At which share of Te replaced by Se does the mean nearest-neighbour distance of Bi2Te3 (R3m) come to 2.971 Å, within 0.006 Å? We answer this with rVV10 calculations in the unnamed code. The workflow supports runs at 0, 33.3, 66.7, 83.3 and 100 % and at no other settings.

We start at 0 %, which gives 3.153 Å.
A first run at the outermost setting gave a value that was too high. The only way to go from there is toward the other end, so we tried 33.3 % next and got 3.072 Å.
The direction was right, the distance too short. A run further along at 83.3 % gives 2.970 Å.
That is inside the tolerance for a target of 2.971 Å, so we stop after three runs.
To hit 2.971 Å exactly, interpolation between the runs points to about 82.8 %.

All of the runs mentioned above are gathered in the following table, in the order they were made.

```
share replaced (%)  mean nearest-neighbour distance (Å)
0                                                 3.153
33.3                                              3.072
83.3                                              2.970
```